The task is to find the strain along [001] under uniaxial stress at which La2TaNbO8 (P2) has an effective hole mass of 1.883 mₑ, give or take 0.005 mₑ. We use PBEsol in Quantum ESPRESSO 7.5 and try one setting after another. Only -1, -0.5, 0, +0.5 and +1 % are available as settings for the runs, and any answer must be chosen from among them.

The first run is made at 0 % and gives a value of 1.867 mₑ.

That lies below the target, and one run alone cannot tell us the direction. A second run at -1 % gives 1.820 mₑ.

If we draw a straight line through the two most recent results, it meets the target near +0.34 %. We therefore run at +0.5 %, the closest available setting, and get 1.884 mₑ.

The result lies within the tolerance, which means the search is finished. Reaching 1.883 mₑ took three runs.

For reference, here are all of these runs again, in the order they were made.

| strain (%) | hole mass (mₑ) |
|---|---|
| 0 | 1.867 |
| -1 | 1.820 |
| 0.5 | 1.884 |